We search among 11 crystals of space group R3m for one with a Fermi velocity of 10.50 ×10⁵ m/s. A difference of 0.08 ×10⁵ m/s is allowed. Each candidate is calculated in turn with WC in FLEUR MaX-R8.1. We did not relax the structures again. They had been relaxed with PBEsol before.

The mean atomic mass is already known for every candidate. The table lists it.

| candidate | mean atomic mass (u) |
|---|---|
| AlAgAu | 110.61 |
| KMoSO | 45.78 |
| MnFeSO | 39.71 |
| YSbTeSe | 104.31 |
| HfCrSiC | 67.65 |
| NiAgPCl | 58.25 |
| TiWC | 81.24 |
| TiMoN2 | 42.96 |
| Mn2NiCu | 58.03 |
| WMoSi | 102.62 |
| WSiC2 | 58.99 |

Among crystals of space group R3m, a higher mean atomic mass mostly goes with a higher Fermi velocity. Earlier results show this. It guides our choice.

We start with Mn2NiCu. The result is 2.44 ×10⁵ m/s. This lies below the target. So we move to a higher mean atomic mass. AlAgAu has 110.61 u and gives 10.48 ×10⁵ m/s. So this is the crystal we were looking for.